**Tuning the in-plane stress of Al3Ga3As5N (Pmm2) by changing the biaxial strain in the (001) plane**

For Al3Ga3As5N (Pmm2), we looked for the biaxial strain in the (001) plane at which the in-plane stress was −1.37 GPa, give or take 0.10 GPa. We ran MACE-MPA-0 in MACE at one setting after another. We could only run calculations at -1.6, -0.8, +0.8 and +1.6 %, so we limited the search to these settings.

We began with a run at +1.6 %, which gave 1.33 GPa. We were too high at this stage. Since more stretching needs more tensile stress, we moved to +0.8 %, on the side that should correct this. That run gave 0.67 GPa. Using a linear estimate from the last two runs, we expected the target at about −1.67 %. The run at −1.6 %, the nearest available setting, gave −1.37 GPa. That result fell within the tolerance of the target, and we ended the search after three runs.